Among 12 crystals that contain aluminium, one with a band gap of 1.7 eV within 0.1 eV is sought. Candidates are calculated one after another using LDA in GPAW. A relaxation with PBEsol preceded these calculations and supplied the crystal structures.

The table below lists the candidates together with their known mean atomic mass.

```json
[
  {"candidate": "Al2In3SbAs4", "structure": "Cm", "mean atomic mass (u)": 82},
  {"candidate": "Al2SbP", "structure": "R3m", "mean atomic mass (u)": 52},
  {"candidate": "LuAlGa2O6", "structure": "Cm", "mean atomic mass (u)": 44},
  {"candidate": "AlGaIn2Se6", "structure": "Cm", "mean atomic mass (u)": 80},
  {"candidate": "AlGa2Sb3", "structure": "Imm2", "mean atomic mass (u)": 89},
  {"candidate": "Al2S3", "structure": "R3", "mean atomic mass (u)": 30},
  {"candidate": "AlGaSb2N4", "structure": "P3m1", "mean atomic mass (u)": 50},
  {"candidate": "Al3GaO6", "structure": "Pm", "mean atomic mass (u)": 25},
  {"candidate": "Al3BiO6", "structure": "Pm", "mean atomic mass (u)": 39},
  {"candidate": "AlCd2AuTe4", "structure": "I-42m", "mean atomic mass (u)": 120},
  {"candidate": "Sc4Al2GaInN8", "structure": "Cmmm", "mean atomic mass (u)": 33},
  {"candidate": "Al2HgS4", "structure": "spinel", "mean atomic mass (u)": 55}
]
```

Among crystals that contain aluminium, a higher mean atomic mass has in earlier results mostly gone together with a smaller band gap, and the selection follows this relation.

AlGaSb2N4 is taken first and gives 0.0 eV. Since the result is too low, Al3GaO6 is chosen next for its lower mean atomic mass (25 u). Its calculation yields 2.8 eV. Following a straight line through the two most recent results leads to a mean atomic mass near 35 u. The next candidate is therefore Sc4Al2GaInN8, at 33 u, giving 0.7 eV. The last two results, taken on a straight line, point to a mean atomic mass of about 29 u. The closest remaining crystal, Al2S3 with 30 u, gives 1.7 eV. This crystal thus meets the target of 1.7 eV within the tolerance and ends the search after four runs.